# Al5Ag3 (P4/mmm): finding the biaxial strain in the (001) plane that gives the wanted density

The question here is which biaxial strain in the (001) plane gives Al5Ag3 (P4/mmm) a density of 5.57 g/cm³, within 0.01 g/cm³. I calculated it with EAM in LAMMPS. The only settings available for runs are 0, +1, +2 and +3 %.

I began with 0 % and got 5.70 g/cm³.
The result so far is too high. Since stretching a crystal usually lowers its density, I moved to +1 %, which gives 5.66 g/cm³.
Drawing a straight line through the last two results puts the target near +3.2 %. So next is +3 %, giving 5.58 g/cm³.
This meets the target of 5.57 g/cm³ within the tolerance, and I stopped after three runs.